### Selecting among crystals of four elements by maximum lasting d-shell moment

Calculations with PBEsol+DMFT in w2dynamics are used to search 11 crystals of four elements for one with a maximum lasting d-shell moment of 1.101 μB, within 0.040 μB. Only one candidate is calculated at a time. The geometries were taken from an earlier relaxation carried out with r2SCAN+D3(BJ). DMFT describes the paramagnet at 600 K. For each candidate, the maximum instantaneous d-shell moment has been calculated previously. These values are collected in the table.

| candidate | max. instantaneous moment of a d shell (μB) |
|---|---|
| WMo3Se4S4 (Cm) | 1.7 |
| ZrTiSe2S4 (Pm) | 1.5 |
| NbW2MoS8 (Pmm2) | 1.7 |
| WMo3Se6S2 (Cm) | 1.7 |
| WMoSe2S2 (P3m1) | 1.7 |
| WMo3SeS7 (Cm) | 1.7 |
| TiMoSe2S2 (P3m1) | 1.8 |
| TiWSe2S2 (P3m1) | 1.5 |
| ZrHfV2Se8 (C2/m) | 2.0 |
| Zr2TiVS8 (P-3m1) | 1.9 |
| Zr3TiSe4S4 (Cm) | 1.4 |

Earlier results for crystals of four elements show that those with a larger maximum instantaneous d-shell moment mostly have a larger maximum lasting d-shell moment. This is used to guide the choice of the next candidate.

The first candidate is WMo3SeS7, and its maximum lasting d-shell moment is found to be 0.000 μB. A value below the target calls for a crystal with a larger maximum instantaneous d-shell moment. The choice falls on ZrHfV2Se8 (2.0 μB), which yields 1.108 μB. This result is within the tolerance of the target, so the search among the crystals is complete.